## Sifting through crystals that contain mercury for a given effective electron mass

The search here runs through 11 crystals that contain mercury, looking for an effective electron mass of 0.490 mₑ within 0.020 mₑ. Each candidate is calculated in turn with PBE, using VASP. Previous calculations supply the band gap for all of the candidates, collected here.

```
candidate       structure  band gap (eV)
Zn2Cd3HgS6             Cm           0.88
Zn6Hg2SeS7           P3m1           0.75
MgHgTeSe             Pmm2           0.38
Mg3HgGe2Se8            C2           0.94
Zn2Cd2HgSe4S           Cm           0.33
Mg4ZnHg3Te6Se2         Cm           0.62
CdHgC2O6              R-3           1.45
Cu2HgSiS4             I-4           0.65
Mg2Cd3HgTe6            Cm           0.78
CsRbHgPdI6       P4_2/mmc           0.96
Zn4HgS5               R3m           0.84
```

Previous results offer a hint for crystals that contain mercury: where the band gap is larger, the effective electron mass is mostly larger too.

1. To begin, Cu2HgSiS4 is calculated. Its effective electron mass is 0.136 mₑ.
2. Since the value is below the target, CsRbHgPdI6 follows, its band gap of 0.96 eV being larger. It returns 0.491 mₑ.

This is the crystal the search was looking for, found after two runs.